**Finding the biaxial strain in the (110) plane that gives Li2S (antifluorite) the wanted density**

We look for the biaxial strain in the (110) plane that gives Li2S (antifluorite) a density of 1.654 g/cm³, within 0.006 g/cm³. Each run is a PBEsol calculation in Quantum ESPRESSO 7.5. Only the settings -1.5, 0, +1.5 and +3 % can be used for the runs.

We start at 0 %. The result is 1.691 g/cm³. The value so far is too high. Since stretching a crystal usually lowers its density, we move to +1.5 %. It gives 1.652 g/cm³. That meets the target of 1.654 g/cm³. No more runs are needed.